A screen of crystals of two elements by Fermi velocity

In this part we want to find which of 12 crystals of two elements has a Fermi velocity of 8.10 ×10⁵ m/s, within 0.30 ×10⁵ m/s. The Fermi velocity is calculated for one candidate at a time with PBEsol in VASP 6.6.1. The table below lists the volume per atom of each candidate, taken from earlier calculations.

| candidate | volume per atom (Å³) |
|---|---|
| In2Pt (antifluorite) | 21.573 |
| Li2Pb (antifluorite) | 23.594 |
| Co2Pd (CdI2 type) | 11.991 |
| FeCu (P4/mmm) | 11.261 |
| LiPt3 (Cu3Au type) | 14.010 |
| InCo (R-3m) | 15.493 |
| Ni2Pt (I4/mmm) | 12.075 |
| CdPb (R-3m) | 26.182 |
| Mo2N (R-3m) | 11.766 |
| NaSn (P4/mmm) | 25.253 |
| Na2F (CdI2 type) | 19.457 |
| AgMo (Pmma) | 15.792 |

Previous results for crystals of two elements suggest that the volume per atom and the Fermi velocity tend to rise together: a larger volume per atom mostly means a higher Fermi velocity. We let this guide our choice.

For NaSn, our first candidate, we get a Fermi velocity of 9.92 ×10⁵ m/s. The value is above the target, so we picked In2Pt, which has a smaller volume per atom (21.573 Å³). Its result is 11.38 ×10⁵ m/s. For In2Pt, the result moved away from the target, against the rule of thumb, so the volume per atom is not all that counts. We carried on with the search. To bring the value down toward the target, we move to a smaller volume per atom with AgMo, whose volume per atom is 15.792 Å³. Its result is 3.87 ×10⁵ m/s. The linear estimate from the last two results is a volume per atom of about 19.048 Å³. We chose Na2F, the nearest of those left at 19.457 Å³, and got 8.21 ×10⁵ m/s. This matches 8.10 ×10⁵ m/s within the tolerance, so the search is over.